**Finding a desired transverse speed of sound among crystals with the rock-salt structure**

The goal is a transverse speed of sound of 2.55 km/s, within 0.10 km/s. We test 15 crystals with the rock-salt structure one by one, using MACE-MPA-0 in MACE. For each candidate, the mean nearest-neighbour distance is known from earlier calculations. The values are as follows.

| candidate | mean nearest-neighbour distance (Å) |
|---|---|
| ScAs | 2.75 |
| AlN | 2.02 |
| SrO | 2.60 |
| CdO | 2.39 |
| EuO | 2.54 |
| GeTe | 3.00 |
| NaCl | 2.86 |
| PbO | 2.64 |
| NbC | 2.25 |
| SnS | 2.93 |
| InSb | 3.06 |
| GaN | 2.13 |
| MgS | 2.61 |
| InN | 2.35 |
| YN | 2.46 |

In earlier results for crystals with the rock-salt structure, a lower transverse speed of sound mostly comes with a larger mean nearest-neighbour distance. Candidates are chosen with this in mind.

For MgS, the first candidate, the transverse speed of sound is 4.32 km/s.

Too high, so a crystal with a larger mean nearest-neighbour distance is tried: GeTe, at 3.00 Å, which gives 2.29 km/s.

By a straight line through the last two points, the target lies near a mean nearest-neighbour distance of 2.95 Å. We take SnS, with 2.93 Å, and obtain 2.06 km/s.

SnS breaks the rule of thumb. Its result lies further from the target. Other factors besides mean nearest-neighbour distance matter. The search continues. Since the value is too low, we try NaCl. Its mean nearest-neighbour distance of 2.86 Å is smaller. The result is 2.59 km/s.

This is the crystal sought. In total, four runs were made.